WO3 (P2_1/c): band gap as controlled by biaxial strain in the (001) plane

Target: a band gap of 1.22 eV ± 0.01 eV for WO3 (P2_1/c). The setting varied is biaxial strain in the (001) plane, and each run is a PBEsol calculation in VASP 6.6.1. The available settings are limited to -1, 0, +1 and +2 %.

A first calculation at 0 % returns 1.34 eV.

This is too high, and a single run does not show which direction to take, so a second run is made at +2 %. It gives 1.22 eV. This is within the tolerance of the target, so the search ends here.